Which share of Mg replaced by Be brings the mean nearest-neighbour distance of MgC2 (rutile) to its target value

Using r2SCAN+rVV10 in VASP 6.6.1, we searched for the share of Mg replaced by Be that brings the mean nearest-neighbour distance of MgC2 (rutile) to 1.49 Å, with a tolerance of 0.01 Å. The calculations could only be carried out at 0, 25, 50, 75 and 100 %, so the answer has to be read from these settings.

The search opened with a run at 25 %, which gave 1.52 Å.

Since the value was above the target and one run alone gave no indication of direction, we tried 50 % next and obtained 1.49 Å. This lies within the tolerance, so the search ended here after two runs.